The volume per atom of BaCd (CsCl type) should come to 34.521 Å³, give or take 0.200 Å³. We vary the share of Cd replaced by Zn and compute the volume per atom with PET-OMAD-S in UPET 0.3.1. The available settings are 0, 33.3, 66.7 and 100 %. No other settings can be run.

We start at 66.7 %. The result is 33.322 Å³.

The result is below the target. A single run cannot tell the direction, so the next one is at 33.3 %. It gives 34.618 Å³.

This is within the tolerance, so the search ends.

An interpolation between runs puts exactly 34.521 Å³ at about 35.8 %.